A series of BLYP+D3(BJ) calculations with SIESTA 5.4.2 was used to identify the strain along [001] under uniaxial stress at which the minimum direct gap of Ba2AgSbO6 (I4/m) comes to 1.021 eV, within 0.002 eV. These calculations were performed on structures relaxed earlier with HSE06. Calculations are available only at the following settings: -2.4, -1.2, 0, +1.2 and +2.4 %.

At 0 %, the calculation gives 0.978 eV. The value falls short of the target. To establish the direction of change, a second calculation was performed at +1.2 %, yielding 1.022 eV. This agrees with the target of 1.021 eV within the tolerance, and the search ends after two runs. The exact target of 1.021 eV corresponds, by interpolation between the runs, to about +1.17 %.